**Determination of the strain along [110] under uniaxial stress at which Mo (bcc) attains a prescribed transverse strain**

The aim is to find the strain along [110] under uniaxial stress that brings the transverse strain of Mo (bcc) to -0.17 %, within 0.03 %. This is done by a sequence of calculations with PBEsol in VASP. The settings open to calculation are restricted to -1, -0.5, +0.5 and +1 %.

The starting point is -0.5 %, for which 0.15 % is found. The value obtained so far is too high. Since a crystal that is stretched in one direction usually shrinks across it, the next run is made at +1 %, which gives -0.30 %. From a straight line through the two most recent results, the target is expected at about +0.57 %. At +0.5 %, the closest setting available, -0.15 % is obtained. Since this falls within the tolerance, the search is complete, three runs having been made.

A summary of every run described so far is provided below, with the runs listed in the order in which they were made.

| strain (%) | transverse strain (%) |
|---|---|
| -0.5 | 0.15 |
| 1 | -0.30 |
| 0.5 | -0.15 |